## Using biaxial strain in the (010) plane to adjust the in-plane stress of Zn3PbTe2Se2 (Cm)

For Zn3PbTe2Se2 (Cm), the in-plane stress depends on the biaxial strain in the (010) plane. We look for the setting that gives 1.371 GPa, within 0.100 GPa, using SevenNet-l3i5+D3(BJ) in SevenNet. The choice is restricted. Runs are possible at -2.4, -1.2, +1.2 and +2.4 %, and not at values in between.

The first run, at -1.2 %, gives -0.644 GPa.
Here the result is too low. Since more stretching needs more tensile stress, we can tell where to look rather than guess. The next run uses +2.4 %, and it yields 1.359 GPa.
This meets the target of 1.371 GPa within the tolerance. The search took two runs.